This search looks for the biaxial strain in the (0001) plane that brings the minimum direct gap of WMoS4 (P-6m2) to 1.663 eV within 0.020 eV. All runs use LDA in Elk. Before these calculations, all structures were relaxed with PBE+D3(BJ). Only the settings -2, -1, 0, +1 and +2 % were available for the runs.

At 0 %, the first run yields 1.553 eV. Since the value is below the target and a single run gives no direction, a second run follows at -1 %, giving 1.673 eV. This is within the tolerance, and the search ends after two runs.